## Screening crystals that contain gallium for a chosen minimum direct gap

Aim of this series: pick out, from 12 crystals that contain gallium, a crystal with a minimum direct gap of 2.641 eV within 0.100 eV, calculating one candidate at a time with SCAN in VASP. Structures used here came from an earlier relaxation with r2SCAN.

Known beforehand, the mean atomic mass of each candidate is listed below.

```
candidate	structure	mean atomic mass (u)
Ga2O3	C2/m	37
AlGa5As2P4	P3m1	54
Al2GaInSbP3	P1	57
Ga2HgS4	I-4	67
Sc3Al3Ga5BN12	P31m	31
GaAl3N4	Cm	26
ScGaCu2O4	Imm2	38
LiGaO2	Pna2_1	27
AlGa2As2P	P3m1	58
ScAl2GaN4	P2/m	28
Sr2TaGaO6	I4/m	52
AlGa2B3N6	Cm	24
```

Earlier results for crystals that contain gallium showed that those with a higher mean atomic mass mostly had a smaller minimum direct gap. This guided the choice of candidates.

The search began with LiGaO2. Result: 3.792 eV. Result too high. Moved to a higher mean atomic mass with ScGaCu2O4 (38 u): 1.758 eV. From a straight line through the last two points, the target lay at a mean atomic mass of about 33 u. Sc3Al3Ga5BN12, at 31 u, was the closest match left, and it gave 2.663 eV. That matched the target of 2.641 eV within the tolerance, and the search among crystals stopped here.